In this section I try to find which of 10 films with (11-20) faces has an electron affinity of 4.027 eV to within 0.050 eV, calculating the electron affinity of one candidate after another with PBE+D3 in CP2K. All calculations were done on structures that had previously been relaxed with PBE.

The table below gives the band gap for each candidate, taken from earlier calculations.

| candidate | crystal structure | film | band gap (eV) |
|---|---|---|---|
| Ga4SbAsP2(11-20) | R3m | 6.1 Å | 0.3 |
| CaZn2As2(11-20) | P-3m1 | 8.4 Å | 0.9 |
| InN(11-20) | wurtzite | 7.2 Å | 0.5 |
| CsGeBr3(11-20) | R3m | 8.0 Å | 2.6 |
| Ga2AsP(11-20) | R3m | 8.0 Å | 1.2 |
| In3Sb2P(11-20) | P3m1 | 6.8 Å | 0.5 |
| ZnCdTeSe(11-20) | R3m | 6.6 Å | 1.6 |
| Zn6Cd2TeS7(11-20) | – | 8 Å, Te at the surface | 2.3 |
| GaInAs2(11-20) | R3m | 6.3 Å | 0.4 |
| Mg2PBr(11-20) | R3m | 12.7 Å | 0.9 |

Since earlier results for films with (11-20) faces show that a larger band gap generally comes with a smaller electron affinity, this was used as a guide in the search. The first candidate is Zn6Cd2TeS7(11-20), whose electron affinity comes out as 3.605 eV. Because the last result is too low, ZnCdTeSe(11-20) was taken next, as its band gap of 1.6 eV is smaller, and the calculation gives 3.772 eV. The value is below the target, so the search moves to a candidate with a smaller band gap. This is Ga2AsP(11-20), whose band gap is 1.2 eV, and it gives 3.993 eV. As this falls within the allowed deviation from 4.027 eV, this crystal is the one that was sought, and the search stopped here.